Using Quantum ESPRESSO 7.5 and PBEsol, a series of runs was performed on ScInO3 (C2/m) to locate the thickness of a film with (100) faces at which its minimum direct gap equals 2.178 eV within 0.008 eV. The setting may take the values 5.7, 11.5, 17.2 and 23 Å and no others.

A first calculation at 17.2 Å gives a value of 2.212 eV.

Being above the target, the first value does not by itself indicate how to proceed, so 23 Å is tried next and gives 2.223 eV.

Reversing direction to 11.5 Å gives 2.176 eV, as the previous step had led away from the target.

This agrees with the target of 2.178 eV within the tolerance, and the search ends after three runs.